Which biaxial strain in the (001) plane brings the volume per atom of InAlN2 (Cm) to 12.923 Å³? We accept anything within 0.020 Å³. To find out, we run r2SCAN in the unnamed code. Nothing between the listed points is computed. The available settings are -0.75, 0, +0.75 and +1.5 %.

Start with 0 %. The value comes out at 12.818 Å³. Right now we are too low. From physics, stretching a crystal usually gives it more volume. So the next run should use +1.5 %. That run gives 13.035 Å³. Draw a straight line through the last two runs. It hits the target at about +0.73 %. The nearest setting we can use is +0.75 %, and it gives 12.923 Å³. That is close enough to the target. The search took three runs.